We look for the biaxial strain in the (0001) plane at which GaInSeS (P3m1) has a density of 4.56 g/cm³, within 0.01 g/cm³. The runs use MACE-MPA-0+D3(BJ) in MACE 0.3.16. Calculations exist for 0, +1.2, +2.4 and +3.6 % and for no other settings.

A first calculation at 0 % returns 4.74 g/cm³. The current value is too high, and stretching a crystal usually lowers its density. We therefore try +1.2 % and get 4.64 g/cm³. From the last two runs, a straight line hits the target at roughly +2.2 %. At +2.4 %, the closest setting, the result is 4.56 g/cm³. The value is close enough. The search ends after three runs.